### Searching crystals of space group R3m for a given minimum direct gap

Here's a search through 9 crystals of space group R3m for a minimum direct gap of 0.368 eV (tolerance 0.090 eV). Each minimum direct gap is a PBEsol calculation in VASP, done one candidate at a time. For each candidate, the volume per atom is already available from earlier calculations:

```
candidate  volume per atom (Å³)
LiAlTe2                  29.164
CaSn2PbO6                13.564
AlGa3As3P                22.075
AlGaHgO4                 11.399
Mg2Zn5O7                 11.861
Zn4PbS5                  21.487
Zn3HgTe4                 29.543
Ga3PO7                   11.115
B4AsP3                   12.061
```

The earlier results for crystals of space group R3m point to a trend: a larger volume per atom mostly goes along with a smaller minimum direct gap. That's what guides the choice here. Ga3PO7 comes first, at 3.395 eV. That's too high, so next is a crystal with a larger volume per atom: Zn3HgTe4, at 29.543 Å³. It gives 0.348 eV. It's within the tolerance, so this is the one. Total: two runs.